Calculations at the HSE06@PBE level in GPAW were used to locate the biaxial strain in its plane at which Bi3SbTe3S3 (single layer) attains a minimum direct gap of 1.629 eV, to within 0.007 eV. All calculations were carried out on structures that had been relaxed beforehand using PBE. Runs can be carried out only at -2, -1, 0, +1 and +2 %, with no intermediate settings.

Starting at 0 %, we obtain 1.573 eV. Being too low, this value called for a second run to establish the direction, and at +1 % we find 1.536 eV. The last step went in the wrong direction, so the next run was made on the other side, at -1 %, giving 1.607 eV. The linear estimate based on the last two runs is about -1.6 %, and the closest setting that can be used, -2 %, gives 1.634 eV. This agrees with the target of 1.629 eV within the tolerance, and the search therefore ends here.